Screening crystals that contain phosphorus by shear modulus

Which of 14 crystals that contain phosphorus has a shear modulus of 114.55 GPa, within 2.00 GPa? Candidates are calculated one at a time with PBEsol using GPAW 26.7.0. Earlier calculations give the volume per atom for every candidate. They are listed here.

| candidate | volume per atom (Å³) |
|---|---|
| Be2GeSnP4 (I-4) | 18.471 |
| Al3AsP2 (I-4m2) | 21.303 |
| FePI (Pmn2_1) | 17.665 |
| Al2InBiP2 (Cm) | 25.253 |
| NbP (NiAs type) | 15.504 |
| Ag6AsPSe8 (Pm) | 23.704 |
| In3AsP2 (Imm2) | 26.158 |
| AlInBiP (P3m1) | 28.344 |
| BaPb2P2 (P-3m1) | 30.014 |
| Al2InAsP2 (I-4m2) | 22.811 |
| Na3PS4 (I-43m) | 20.712 |
| Y4P2Se3 (P-6m2) | 25.836 |
| CsCd4P3 (P4/mmm) | 25.108 |
| Al8As7P (Pmm2) | 22.644 |

Among crystals that contain phosphorus, a larger volume per atom usually goes with a lower shear modulus. The search uses this to pick the next candidate.

1. The first candidate is Al2InAsP2. Its shear modulus comes out as 38.73 GPa.
2. The result is below the target. The next candidate should have a smaller volume per atom. That is NbP, at 15.504 Å³, which gives 115.75 GPa.

The value for NbP, 115.75 GPa, is within the tolerance. The search is complete.